# A search among crystals of four elements for a chosen formation energy

I searched 8 crystals of four elements for a formation energy of −1.9941 eV/atom, allowing 0.0700 eV/atom. The calculations were made with PBEsol in VASP, one candidate after another.

The following table gives the volume per atom of the candidates, taken from earlier calculations.

```
candidate,volume per atom (Å³)
HfSi2GeO8 (C2/m),9.34
CdPb2Te2S (P-3m1),28.53
ZrTiPd2Si4 (Pm),15.21
Ca2InSbO6 (P4/mmm),13.27
Sr2LiAuO4 (P4/mmm),13.72
AlIn2SbN2 (I-4m2),18.15
HfTi2WSi4 (Pm),14.87
Ni2CuAgSn4 (P2/m),18.42
```

In earlier results for crystals of four elements, the volumes per atom and formation energies mostly rise together, a larger volume per atom going with a higher formation energy. I used this when choosing among the candidates.

I began with HfSi2GeO8, whose formation energy came out as −2.6448 eV/atom. To bring the value up, the next crystal needed a larger volume per atom. I took Ca2InSbO6, with 13.27 Å³, and the result was −2.0571 eV/atom. This crystal is therefore the one sought, found after two runs.